We want the density of GaAl3N4 (Pm-3m) to come to 5.07 g/cm³, within 0.01 g/cm³, by changing the pressure. Calculations with PBEsol in VASP show when it does. Keep in mind that runs can be done at 0, 4, 8 and 16 GPa and nowhere in between.

At 8 GPa, the first result is 5.15 g/cm³. The value is too high. Since pressure raises the density, the next setting to try is 4 GPa, which gives 5.07 g/cm³. That is close enough to 5.07 g/cm³, so we stop.